Finding a prescribed density of states near the Fermi level within crystals that contain tungsten

We look among 13 crystals that contain tungsten for one with a density of states near the Fermi level of 0.455 states/eV per atom, within 0.020 states/eV per atom. The candidates are calculated one after the other with PBE, using CP2K 2026.2. The table below gives the mean atomic mass of each candidate, which is known in advance.

```
candidate         structure  mean atomic mass (u)
NbW                    Imma                 138.4
HfW2CN2              I4/mmm                  97.7
HfWC2                 P-3m1                  96.6
WMoN2                  I4mm                  77.0
AgWO3      cubic perovskite                  67.9
WCS                    C2/m                  76.0
W3Mo                   R-3m                 161.9
NbWO4                 I-4m2                  56.8
WMo4                   R-3m                 113.5
ZrWSi2Ge2              Amm2                  79.4
Co6RuW                P-6m2                  79.8
AlWN2                  Imm2                  59.7
AlW                    Imma                 105.4
```

Among crystals that contain tungsten, a higher mean atomic mass has mostly gone together with a higher density of states near the Fermi level in earlier results, and this is used to choose among the candidates.

First, NbWO4 is calculated, giving 0.245 states/eV per atom.

That is too low, so the next candidate is a crystal with a higher mean atomic mass: Co6RuW, whose mean atomic mass is 79.8 u. It gives 0.975 states/eV per atom.

From the last two results, a straight line suggests a mean atomic mass of about 63.4 u. The remaining candidate closest to this is AlWN2 (59.7 u), giving 0.321 states/eV per atom.

The last two results, taken on a straight line, point to a mean atomic mass of about 63.8 u. We therefore take AgWO3, whose mean atomic mass of 67.9 u is nearest, and obtain 0.229 states/eV per atom.

The result for AgWO3 moved away from the target, against the rule of thumb, so mean atomic mass is not all that counts. The search goes on. Since the value falls short of the target, the next candidate should have a higher mean atomic mass. This is WMoN2, at 77.0 u, which yields 0.474 states/eV per atom.

This crystal is therefore the one we were looking for, and no further candidates need checking.